Among 10 crystals that contain lead, the aim is an effective electron mass of 0.26 mₑ (tolerance 0.01 mₑ). Candidates are calculated one by one using PBEsol in VASP 6.6.1. Below, each candidate is given with its minimum direct gap from prior calculations.

```
candidate   structure  minimum direct gap (eV)
Zn5PbSe3S3         Cm                      1.5
YNbPb2O6         Amm2                      3.0
SrTi2PbO6       P-6m2                      1.6
SiGe2PbO8        Cmm2                      0.8
CaSn3Pb2O9       P4mm                      2.1
SrCaHfPbO6      F-43m                      2.6
Cs2SnPbCl6       P4/m                      1.3
TiSnPb2O6        I4mm                      2.6
Zn3Pb5O8         Imm2                      1.6
PbSbS2Br         C2/m                      1.3
```

Prior data on crystals that contain lead link a larger minimum direct gap with a larger effective electron mass in most cases. This relation directs the search.

1. Starting with TiSnPb2O6, we obtain an effective electron mass of 0.32 mₑ.
2. The result exceeds the target. We turn to CaSn3Pb2O9, whose minimum direct gap is smaller at 2.1 eV, and obtain 0.25 mₑ.

The search concludes with this crystal, which matches the target.